### Search for a target minimum direct gap among crystals of space group Pm

A crystal with a minimum direct gap of 0.69 eV within 0.02 eV is sought among 9 crystals of space group Pm. The calculations, performed one candidate at a time, employ r2SCAN in VASP 6.6.1. The geometries used here were obtained from an earlier relaxation with rev-vdW-DF2. The table below lists the previously known mean atomic mass of each candidate.

```
candidate    mean atomic mass (u)
GeBiSbTe4                     131
Ge3SnS4                        58
Ge2Sn2Se3S                     81
MoTeS                          85
Ge4TeSe2S                      76
Sn2Pb2Te3Se                   139
W2Mo2Te7S                     124
ZrSn3S8                        59
Ge8Te3Se4S                     82
```

For crystals of space group Pm, prior data suggest that the mean atomic mass and the minimum direct gap move in opposite directions: a higher mean atomic mass mostly coincides with a smaller minimum direct gap. This relation is used to guide the search.

The first candidate is W2Mo2Te7S, with a calculated minimum direct gap of 0.86 eV.

The result being too high, the search proceeds to Sn2Pb2Te3Se, whose mean atomic mass of 139 u is higher. It returns 0.68 eV.

Accordingly, this is the crystal in question, and the search ends here.